Which biaxial strain in the (0001) plane puts the Poisson's ratio of Al4C3 (R-3m) at 0.214, allowing 0.001 either way? Runs with PBEsol in Quantum ESPRESSO provide the answer. Runs were possible at a fixed set of values, namely -1, -0.5, 0, +0.5 and +1 %.

We start at 0 %. The result is 0.220.
So far the value is too high. To learn which way to move, we also run at +1 %. That gives 0.210.
The last two runs define a straight line. It hits the target at roughly +0.60 %. At +0.5 %, the nearest setting, the value is 0.215.
This meets the target closely enough, and the search ends.